# Reaching a set lattice parameter a in MgGeO3 (R32) by adjusting the pressure

For MgGeO3 (R32), the pressure is varied until the lattice parameter a reaches 5.0979 Å within 0.0040 Å. Each run is a PBE calculation in CP2K. At present, the runs are limited to 0, 2, 4 and 8 GPa.

The search opens with a run at 0 GPa, which gives 5.1173 Å.
The value so far is too high. Since pressure usually shortens the lattice parameters, the next run uses 4 GPa, which gives 5.0776 Å.
By a linear estimate from the last two runs, the target lies at about 2.0 GPa. Running at 2 GPa, the nearest available setting, gives 5.0969 Å.
With the target of 5.0979 Å met within the tolerance, the search ends.